One at a time, 9 crystals that contain hafnium are calculated with PBE in Quantum ESPRESSO 7.5 until one gives a formation energy of -2.44 eV/atom within 0.08 eV/atom.

For each candidate, the mean nearest-neighbour distance from earlier calculations is shown below.

| candidate | structure | mean nearest-neighbour distance (Å) |
|---|---|---|
| HfTi4N5 | Immm | 2.13 |
| SrHfTiSnO6 | F-43m | 2.16 |
| Hf2SN2 | P-3m1 | 2.27 |
| MgHfHg6 | P-6m2 | 3.05 |
| HfSi2GeO8 | Cm | 1.82 |
| ZrHf2N2 | R3m | 2.28 |
| ZrHfCd2O6 | R3 | 2.13 |
| Hf2Ti3C2N3 | Imm2 | 2.17 |
| HfTiGe2 | Cmmm | 2.66 |

Within crystals that contain hafnium, previous results link a larger mean nearest-neighbour distance mostly to a higher formation energy. The next candidate is chosen with this in mind. The first candidate, MgHfHg6, gives a formation energy of 0.01 eV/atom. Next is HfTi4N5, whose mean nearest-neighbour distance of 2.13 Å is smaller. Its result is -1.72 eV/atom. Since the value is too high, HfSi2GeO8 is tried next, having a smaller mean nearest-neighbour distance of 1.82 Å. It yields -2.41 eV/atom. This crystal is the one sought, and the search ends after three runs.